## Films with (100) faces: identification of a crystal with a specified electron affinity

Task: among 8 films with (100) faces, find one with an electron affinity of 3.27 eV ± 0.08 eV. Candidates are calculated one by one with PBE+U in SIESTA. The crystal structures had been relaxed beforehand with PBE.

The band gap of each candidate, taken from earlier calculations, is listed below.

```
candidate       crystal structure    film  band gap (eV)
Mg2Ti3O8(100)                C2/m   9.7 Å          3.495
SrTiO3(100)                I4/mcm  11.1 Å          2.826
MgTiO3(100)                  C2/m  12.7 Å          3.630
NaCuO2(100)                  C2/m   8.6 Å          0.665
MgCoO2(100)                Pmn2_1   4.9 Å          0.767
ZrTiO4(100)                Pmn2_1   7.9 Å          3.936
Sr2HfTiO6(100)               I4/m  11.3 Å          3.195
HfTiO4(100)                  P2_1  14.8 Å          2.574
```

Previous results show that, for films with (100) faces, the band gaps and electron affinities mostly move in opposite directions: a larger band gap goes with a smaller electron affinity. The choice was made accordingly. The search begins with SrTiO3(100), which gives 3.08 eV. The value falls short of the target. A smaller band gap is chosen, that of MgCoO2(100) (0.767 eV), giving 3.22 eV. This crystal is the one sought, and the search ends here.